Here's a search through 13 crystals that contain tellurium for a density of 7.866 g/cm³ (tolerance 0.100 g/cm³). Each density is a PBEsol calculation in VASP 6.6.1, done one candidate at a time.

The table lists the mean atomic mass of each candidate, which was known beforehand:

```
candidate    structure  mean atomic mass (u)
Sb4Te3S3            Cm                    97
ReW2TeO12         Pmmm                    55
CuSbTe2O8           Pm                    47
PrSbTe          P4/nmm                   130
Cd2HgTe2Se       I-4m2                   127
BeCd3TeSe3        P3m1                    89
Pt4GeTe5          R-3m                   149
Zn3CdTeSe2S         Cm                    78
Ba2CoNiTe4        P4mm                   113
Ni2TeSe          P-6m2                    81
ZnCd4Hg3Te8         C2                   134
Sc6NiTe2         P-62m                    65
GaInTe3            R32                   113
```

Earlier results for crystals that contain tellurium show that a higher mean atomic mass mostly goes with a higher density, so that's a useful guide for picking the next candidate.

Starting with Sb4Te3S3, the calculated density is 5.823 g/cm³.

Since the result is below the target, I picked a crystal with a higher mean atomic mass, ZnCd4Hg3Te8 with 134 u, and got 6.623 g/cm³.

Too low. Moving to a higher mean atomic mass, the next candidate is Pt4GeTe5 (149 u), which gives 11.509 g/cm³.

After three runs, I have to report that the search came up empty. The results and the search rule both point to a mean atomic mass somewhere between 134 u and 149 u, and there's no untried candidate in that interval. ZnCd4Hg3Te8's value of 6.623 g/cm³ was the nearest we got.